## Formation energy among crystals that contain molybdenum

The question considered here is which of 13 crystals that contain molybdenum has a formation energy of -0.340 eV/atom, within 0.030 eV/atom. The formation energy is calculated for one candidate at a time with PET-OMat-S in UPET 0.3.1.

Listed below is the mean nearest-neighbour distance of each candidate, as found in earlier calculations.

| candidate | structure | mean nearest-neighbour distance (Å) |
|---|---|---|
| Ni3Ag3Mo2 | Pm | 2.542 |
| TiFe2Mo | P4/mmm | 2.534 |
| Co4Ir2WMo | Amm2 | 2.564 |
| ZrMn2Ru4Mo | R-3m | 2.636 |
| CoMoSi4 | Cmmm | 2.517 |
| Zr2MnMoB8 | Pmmm | 2.000 |
| AgMo4 | Fmmm | 2.707 |
| TaCo3Ni3Mo | Pm | 2.495 |
| Nb3Mo2N5 | C2/m | 2.146 |
| KLiMoN2 | P-4m2 | 2.160 |
| Mo3Ge | Pm-3n | 2.551 |
| TaNbMo | P3m1 | 2.783 |
| Ta2Co9Mo | R-3m | 2.492 |

Within crystals that contain molybdenum, earlier calculations show that a higher formation energy mostly accompanies a larger mean nearest-neighbour distance. Candidates are chosen with this in mind.

Starting with Mo3Ge, one obtains a formation energy of -0.160 eV/atom.

Being too high, this result points to a crystal with a smaller mean nearest-neighbour distance. The choice falls on Ta2Co9Mo (2.492 Å), which yields -0.184 eV/atom.

Drawing a straight line through the last two points, one expects the target at a mean nearest-neighbour distance of roughly 2.108 Å. Nb3Mo2N5, with 2.146 Å, lies nearest to this and yields -0.656 eV/atom.

As the result falls short of the target, the next candidate should have a larger mean nearest-neighbour distance. KLiMoN2, with 2.160 Å, gives -0.390 eV/atom.

The search is concluded with a negative result. According to the results so far and the rule applied, the mean nearest-neighbour distance of the sought crystal ought to lie in the interval from 2.160 Å to 2.492 Å. Every untried candidate lies outside it. The closest value recorded is -0.390 eV/atom, for KLiMoN2.